At which biaxial strain in the (110) plane does the band gap of PbTiO3 (P4mm) come to 1.662 eV, to within 0.005 eV? We answer this question with PBEsol calculations in Quantum ESPRESSO. The admissible settings for a run are -1.6, -0.8, 0, +0.8 and +1.6 %. No other values can be treated.

At 0 %, the initial run gives 1.695 eV.

The value exceeds the target, but one run does not tell us which way to proceed. We therefore try -0.8 %, which gives 1.665 eV.

This value is close enough to 1.662 eV, and the search is complete after two runs.